Aim: find the pressure at which Ni2HN (P-4m2) has a density of 6.949 g/cm³, within 0.030 g/cm³. Method: PBEsol, run in GPAW. No setting other than 0, 4, 8 and 16 GPa can be run.

The first run, at 0 GPa, gives 6.822 g/cm³. The value so far is too low. Since pressure raises the density, the next setting is 8 GPa, on the side this points to. It gives 7.093 g/cm³. The last two runs, joined by a straight line, point to about 3.7 GPa. The run is made at 4 GPa, the nearest setting, and gives 6.963 g/cm³. This lies close enough to the target of 6.949 g/cm³, and the search stops after three runs.